## Finding a crystal with a wanted lattice parameter a among crystals of space group P312 that contain oxygen

Using PBE in Quantum ESPRESSO 7.5, we calculate the lattice parameter a of 14 crystals of space group P312 that contain oxygen one at a time until we find one at 5.183 Å, within 0.020 Å.

The mean atomic mass is already known for each candidate and is listed in the table below.

```
candidate  mean atomic mass (u)
ScInCu2O4                 43.86
SrMoGeO6                  39.13
PbSbAsO6                  55.54
AlGaIn2O4                 48.79
LiNiIO6                   32.06
LuTiSeO6                  44.20
LiNiClO6                  21.90
HgSbAsO6                  54.81
LuTiSO6                   38.99
LuTiTeO6                  49.60
LiPdClO6                  27.20
LiPtClO6                  37.05
ScGaCu2O4                 38.22
LiNiBrO6                  26.84
```

A useful guide comes from earlier results for crystals of space group P312 that contain oxygen: where the mean atomic mass is higher, the lattice parameter a is mostly larger as well.

Our first calculation was for LuTiSeO6. Its lattice parameter a is 5.081 Å. That is too low, so the next candidate should have a higher mean atomic mass. We chose AlGaIn2O4, whose mean atomic mass is 48.79 u, and it gives 5.171 Å. With this value inside the tolerance, the search is complete and this crystal is the answer.